A search among crystals of four elements for a chosen minimum direct gap

Among 12 crystals of four elements, we look for a minimum direct gap of 0.86 eV, within 0.20 eV. Calculations with HSE03 in VASP test the candidates one after another. The geometry was not relaxed here. That step used PBEsol beforehand.

The mean atomic mass of each candidate is already known:

\begin{tabular}{lr}
\hline
candidate & mean atomic mass (u) \\
\hline
ScAlInN3 (P3m1) & 38.13 \\
BaHfAl2O6 (P2\_1/m) & 46.58 \\
TaAg3Te2Se2 (Cmm2) & 114.71 \\
KNa4CuSb2 (R-3m) & 54.77 \\
La4MgP4O (P-43m) & 71.98 \\
BaZrAl2O6 (P2\_1/m) & 37.85 \\
SiGeN2O (P2\_1) & 28.95 \\
GaB3SbN3 (R3m) & 33.24 \\
Al3Ga2Sb2As3 (R3m) & 68.87 \\
Al3In2Sb2As3 (R3m) & 77.89 \\
InGaZnO4 (R3m) & 44.85 \\
ZrTi2Si3O12 (P1) & 25.73 \\
\hline
\end{tabular}

A rule from earlier results applies to crystals of four elements. Those with a higher mean atomic mass mostly have a smaller minimum direct gap. So the mean atomic mass guides the choice.

For Al3In2Sb2As3, the first candidate, the calculation gives 0.21 eV. This falls short. A lower mean atomic mass should help, so Al3Ga2Sb2As3 is tried. Its mean atomic mass is 68.87 u, its result 0.38 eV. Linear estimate: mean atomic mass near 43.40 u. Of the remaining crystals, InGaZnO4 is closest (44.85 u). The calculation gives 2.71 eV. That is too high. So a crystal with a higher mean atomic mass comes next: KNa4CuSb2, whose mean atomic mass is 54.77 u. It gives 1.51 eV. Summary of the search: four runs in total, and no crystal found. Judging by the results and the guiding rule, the wanted mean atomic mass lies between 54.77 u and 68.87 u. No untried candidate has a value in this interval. Nearest was Al3Ga2Sb2As3, with 0.38 eV.